Which biaxial strain in the (11-20) plane gives Nb4AlC3 (P6_3/mmc) the wanted mean nearest-neighbour distance

I looked for the biaxial strain in the (11-20) plane that brings the mean nearest-neighbour distance of Nb4AlC3 (P6_3/mmc) to 2.2562 Å, within 0.0020 Å, using PET-OMAD-S in UPET 0.3.1 and trying one setting after another. Runs are possible only at -2.25, -1.5, -0.75 and 0 %, so that is the set of settings to choose from.

At -1.5 %, the first calculation came out at 2.2446 Å.

Since the value was too low and stretching a crystal usually moves its atoms apart, the sensible next step was 0 %. It gave 2.2690 Å.

A linear estimate from the last two runs gives roughly -0.79 %, and since -0.75 % is the nearest available setting, I ran that and obtained 2.2570 Å.

Since this lies within the tolerance, the search was complete after three runs.

To keep things in one place, I have collected all of those runs below, in the order they were made.

| strain (%) | mean nearest-neighbour distance (Å) |
|---|---|
| -1.5 | 2.2446 |
| 0 | 2.2690 |
| -0.75 | 2.2570 |